The aim is to find the share of In replaced by Pb that brings the lattice parameter c of InS (Pnnm) to 3.9752 Å, within 0.0020 Å. We answer this with r2SCAN+rVV10 in the unnamed plane-wave code. The available settings are limited to 0, 6.25, 12.5 and 25 %.

The first run, at 25 %, gives 3.9954 Å.

Since the first run starts from the edge of the range and gives too high a value, the search can only move one way. The run with 12.5 % follows and gives 3.9851 Å.

From a straight line through the two most recent runs, the target lies at roughly 0.5 %. At 0 %, the closest available setting, we find 3.9560 Å.

A linear estimate from the last two runs places the target near 8.2 %. We run the closest available setting, 6.25 %, and obtain 3.9754 Å.

This lies within the tolerance of the target, and the search ends here.

All runs from the procedure above appear in the following table in the order we carried them out.

```
share replaced (%)   c (Å)
25                  3.9954
12.5                3.9851
0                   3.9560
6.25                3.9754
```